The aim here is to find the biaxial strain in the (001) plane at which CoNiPd2Si4 (Pm) has a mean nearest-neighbour distance of 2.3112 Å, to within 0.0008 Å, using PBEsol in VASP 6.6.1. Runs are only possible at the following settings: -3, -2, -1 and 0 %.

At 0 %, the starting point, the result is 2.3181 Å. It is well established that stretching a crystal usually moves its atoms apart. With the current value too high, the sensible next choice is -1 %, and it yields 2.3154 Å.

A linear estimate through the two most recent results points to about -2.6 %. At -3 %, the nearest setting available, we get 2.3021 Å. A linear estimate from the last two results puts the target near -1.6 %. We therefore run at -2 %, the closest available setting, and obtain 2.3110 Å. This meets the tolerance, and the search ends here, having taken four runs in total.